### Searching crystals of space group P-3m1 for a set Young's modulus

Among 9 crystals of space group P-3m1, the aim was a Young's modulus of 103.1 GPa to within 10.0 GPa. Each candidate was calculated in turn with PET-OMat-S in UPET 0.3.1. The volume per atom of each candidate was known from earlier calculations:

```
candidate   volume per atom (Å³)
AlFe2Sn                   13.657
Al3Co2                    13.664
Hf2V                      19.704
CaGa2H2                   14.447
TaV5Si2C4                 11.041
Zn2SnTe2Se                24.991
W3Mo5N8                   10.176
Mg2CrMoN4                  9.273
Cs2BaTiS4                 30.142
```

For crystals of space group P-3m1, a larger volume per atom had mostly come with a lower Young's modulus in earlier results, so the search followed that trend.

The Young's modulus of Cs2BaTiS4, the first candidate, was 19.7 GPa. To bring the value up, we picked Zn2SnTe2Se, with a smaller volume per atom of 24.991 Å³, and obtained 52.8 GPa. The result was below the target, so Hf2V came next, at a smaller volume per atom of 19.704 Å³. It gave 109.6 GPa. It met the target of 103.1 GPa, so no further crystals were examined.